Out of 11 crystals of three elements, I wanted one whose Debye temperature came to 235.1 K within 9.0 K. I ran MACE-MPA-0 calculations in MACE, one candidate after another. Here is the mean atomic mass for each candidate, which was known beforehand.

\begin{tabular}{lrr}
\hline
candidate & structure & mean atomic mass (u) \\
\hline
ScPdSi & P-62m & 60 \\
SrCa2Te3 & C2/c & 92 \\
InPbSe2 & P4/mmm & 120 \\
LuTiB4 & Immm & 44 \\
PdPt5Ge3 & Amm2 & 144 \\
WPbO5 & Pm & 67 \\
BaSnO3 & R-3 & 61 \\
V2Zn5Al & C222 & 57 \\
Ta2AsP & P-6m2 & 117 \\
TiCdN2 & I-42d & 47 \\
CdCN2 & R-3m & 38 \\
\hline
\end{tabular}

For crystals of three elements, a higher mean atomic mass had mostly gone with a lower Debye temperature in earlier results. I chose candidates with that in mind. I started with BaSnO3, which gave 304.1 K. Since the value was too high, I went for WPbO5, with a higher mean atomic mass of 67 u. It came out at 337.5 K. The step to WPbO5 led away from the target, against expectation, so the mean atomic mass did not tell the whole story. The search continued. Since the value was too high, I went for SrCa2Te3, with a higher mean atomic mass of 92 u. It came out at 228.9 K. That was within the tolerance of the target, so this crystal was the one I was looking for.